Finding a set minimum direct gap among crystals that contain zirconium

Question: which of 13 crystals that contain zirconium has a minimum direct gap of 2.48 eV, within 0.10 eV? The minimum direct gap is calculated with rev-vdW-DF2 in CP2K, one candidate at a time. Candidates and their known mean atomic mass:

\begin{tabular}{lrr}
\hline
candidate & structure & mean atomic mass (u) \\
\hline
ZrHfO4 & P-4m2 & 55.62 \\
ZrHfO4 & I4\_1/a & 55.62 \\
LaZrNO2 & I2\_12\_12\_1 & 55.23 \\
ZrHfSn2Se4S4 & P3m1 & 79.27 \\
ZrPdSi & half-Heusler & 75.24 \\
ZrTiPb2O6 & P4mm & 64.95 \\
ZrTiSn2Se4S4 & P3m1 & 68.39 \\
ZrHfO4 & P2\_1/c & 55.62 \\
ZrWO5 & Pm & 50.72 \\
ZrSn2Se3S3 & P3m1 & 73.53 \\
ZrPtSe2S2 & P2/m & 84.73 \\
ZrSi5N8 & I-4 & 24.55 \\
ZrHf3S8 & P2/m & 73.60 \\
\hline
\end{tabular}

For crystals that contain zirconium, earlier results indicate that the minimum direct gap is mostly smaller where the mean atomic mass is higher. The search uses this to decide which candidate to try.

The first candidate is ZrSn2Se3S3. Its minimum direct gap is 0.71 eV. Too low. Next is a crystal with a lower mean atomic mass, LaZrNO2 at 55.23 u. Result: 2.48 eV. This crystal meets the target. Done.